## Share of Te replaced by S required for a given formation energy of Ge7SnTe3Se5 (Pm)

The target is a formation energy of -0.2254 eV/atom ± 0.0070 eV/atom for Ge7SnTe3Se5 (Pm). The share of Te replaced by S is varied, and each setting is evaluated with rev-vdW-DF2 in VASP 6.6.1. Only the settings 0, 33.3, 66.7 and 100 % can be used for the runs.

Starting at 100 % gave -0.3267 eV/atom. The first run was made at the extreme end of the available settings, and its result was too low. Only settings on one side therefore remain, and 66.7 % was taken next. It gave -0.2795 eV/atom. Joining the last two results by a straight line puts the target at roughly 29 %. At 33.3 %, the nearest available setting, the result was -0.2284 eV/atom. The required value of -0.2254 eV/atom is reproduced within the tolerance. No further settings were tried.